Target: a mean nearest-neighbour distance of 2.322 Å for In2AsN (P-4m2), within 0.001 Å. Setting to vary: biaxial strain in the (001) plane. Each value is calculated with PET-MAD-S 1.6 in UPET 0.3.1. Runs are possible only at -3, -2, -1 and 0 %.

The search begins at -3 %, where the value is 2.308 Å. The current result is too low. We know that stretching a crystal usually moves its atoms apart. So we move to -2 %. The result there is 2.315 Å. The last two runs define a straight line. It meets the target at roughly -1.0 %. At -1 %, the nearest setting, we get 2.322 Å. The result lies within the tolerance, so the search is over.